A target band gap among crystals that contain boron

Which of 12 crystals that contain boron has a band gap of 0.25 eV, within 0.06 eV? The band gap is calculated with PBEsol in GPAW, one candidate at a time. The geometries used here were relaxed in advance with r2SCAN. Before any calculation, the mean atomic mass of every candidate is at hand:

```
candidate   structure  mean atomic mass (u)
Ga4B2As3N3         Cm                  47.3
In4BP5             Cm                  62.5
CuBO2          P2_1/c                  26.6
GaBSbN         Pmn2_1                  54.1
B3SbAs2          Imm2                  50.7
GaBPN          Pmn2_1                  31.4
B2PN           Pmn2_1                  16.7
MoB              Cmcm                  53.4
InBSbP           P3m1                  69.6
SrSnB2O6          R-3                  32.4
CuBSe2          I-42d                  58.1
NaPt3B         P6/mmm                 123.8
```

Among crystals that contain boron, a higher mean atomic mass usually goes with a smaller band gap. The search uses this as a guide. The first candidate is CuBSe2. Its band gap comes out at 1.58 eV. This is above the target. A candidate with a higher mean atomic mass should help, and InBSbP has one, at 69.6 u. Its result is 0.00 eV. By a linear estimate, the target sits at a mean atomic mass of about 67.8 u. The best match left is In4BP5, whose mean atomic mass is 62.5 u. The calculation gives 0.27 eV. That makes this crystal the answer. It took three runs to find it.